The question addressed was at what biaxial strain in the (001) plane the density of Ta2NbMo2C5 (I4/mmm) would be 11.07 g/cm³, with a tolerance of 0.03 g/cm³. It was answered by a series of PBE calculations in VASP. No settings other than -3, -2, -1 and 0 % could be used for the runs.

At 0 %, the initial calculation yielded 10.74 g/cm³. The current value was too low, and because stretching a crystal usually lowers its density, the search turned to the side this implied. At -1 % the result was 10.92 g/cm³.

The last two results, joined by a straight line, pointed to roughly -1.8 %. Since -2 % was the nearest available setting, the run was made there, giving 11.09 g/cm³. The value was within the tolerance, so the search concluded after three runs.